## Selection by maximum zone-centre phonon frequency without LO shift from crystals that contain caesium

Target: maximum zone-centre phonon frequency without LO shift of 414 cm⁻¹ (tolerance 60 cm⁻¹). Candidates: 9 crystals that contain caesium. Method: PBEsol, VASP 6.6.1, one candidate per run.

The table lists the mean nearest-neighbour distance of every candidate, taken from earlier calculations.

```
candidate	mean nearest-neighbour distance (Å)
CsRbHfI6 (F-43m)	3.0979
CsNaMnH6 (F-43m)	1.9354
Cs2Cd2Br3Cl3 (R-3m)	2.8845
CsAgO (I4/mmm)	2.3384
Cs2LiIrC6N6 (Fm-3m)	1.6164
CsKF2 (P4/mmm)	2.8471
Cs2TiBr3Cl3 (R3m)	2.6930
Cs2PdI6 (I4/mmm)	2.9699
Cs2ClF (P4/mbm)	3.0144
```

Trend used for selection, valid for crystals that contain caesium: a larger mean nearest-neighbour distance usually goes with a lower maximum zone-centre phonon frequency without LO shift, according to earlier results. For CsRbHfI6, the first candidate, the calculation gives 152 cm⁻¹. Too low. Next candidate with a smaller mean nearest-neighbour distance: Cs2Cd2Br3Cl3 (2.8845 Å), result 250 cm⁻¹. Linear estimate from the last two results: mean nearest-neighbour distance ≈ 2.5274 Å. Nearest remaining candidate: Cs2TiBr3Cl3 (2.6930 Å), result 318 cm⁻¹. A straight line through the last two results puts the target at a mean nearest-neighbour distance of about 2.4226 Å. Of the candidates left, CsAgO comes nearest, at 2.3384 Å, and it gives 503 cm⁻¹. The search ended without a match. Based on the results so far and the rule that guided the search, the wanted crystal should have a mean nearest-neighbour distance between 2.3384 Å and 2.6930 Å. None of the untried candidates lies in that range. The closest result was that of CsAgO, at 503 cm⁻¹.